Exercise: which of 14 films with (11-20) faces has an ionisation energy of 4.66 eV, within 0.06 eV? The ionisation energy is calculated one candidate at a time with PBEsol in GPAW 26.7.0. The crystal structures were relaxed beforehand with PBE. Values of band gap for the candidates, known from earlier calculations, are given in the table.

| candidate | crystal structure | film | band gap (eV) |
|---|---|---|---|
| GaBSb2(11-20) | R3m | 8.1 Å | 0.372 |
| Mg3TeSeS(11-20) | P3m1 | 6.4 Å | 2.281 |
| AlGaAsN(11-20) | R3m | 5.4 Å | 0.251 |
| CsRbICl(11-20) | R3m | 7.7 Å | 3.358 |
| Al3SbAs2(11-20) | P3m1 | 8.3 Å | 0.893 |
| ZnSe(11-20) | wurtzite | 8.1 Å | 2.017 |
| InBP2(11-20) | R3m | 7.4 Å | 0.552 |
| MgBeO2(11-20) | P3m1 | 4.5 Å | 3.265 |
| GaAlSb2(11-20) | P3m1 | 4.4 Å | 1.432 |
| TiSiC2(11-20) | P6_3mc | 8.1 Å | 0.570 |
| Ga3Sb2As(11-20) | P3m1 | 6.4 Å | 0.224 |
| GeSn2Te2Se(11-20) | P3m1 | 8.7 Å | 0.771 |
| Al2O3(11-20) | R3m | 10.6 Å | 3.255 |
| Hg(11-20) | P6/mmm | 5.6 Å | 0.566 |

Among films with (11-20) faces, a larger band gap mostly goes with a higher ionisation energy, according to earlier results. The search uses this rule.

For InBP2(11-20), the first candidate, the calculation gives 5.02 eV.

The result exceeds the target. We therefore choose AlGaAsN(11-20), whose band gap is smaller (0.251 eV), and obtain 5.07 eV.

The rule of thumb fails for AlGaAsN(11-20): its result is further from the target. The band gap does not account for everything, so the search goes on. We need a lower result, which points to a smaller band gap. Ga3Sb2As(11-20), with 0.224 eV, gives 4.70 eV.

This crystal is the one sought, and the search ends.